Controlling the volume per atom of ScGa2InO6 (R3) by biaxial strain in the (0001) plane

Calculations with MACE-MPA-0+D3(BJ) in MACE 0.3.16 serve to find the biaxial strain in the (0001) plane that brings the volume per atom of ScGa2InO6 (R3) to 11.239 Å³, to within 0.020 Å³. Calculations are available only at 0, +1, +2 and +3 %, so the answer must be chosen from these settings.

The search begins at 0 % with a value of 10.981 Å³. It is known that stretching a crystal usually gives it more volume. The present value is too low, so the search moves to +2 % and obtains 11.227 Å³. The result is within the tolerance, which ends the search after two runs.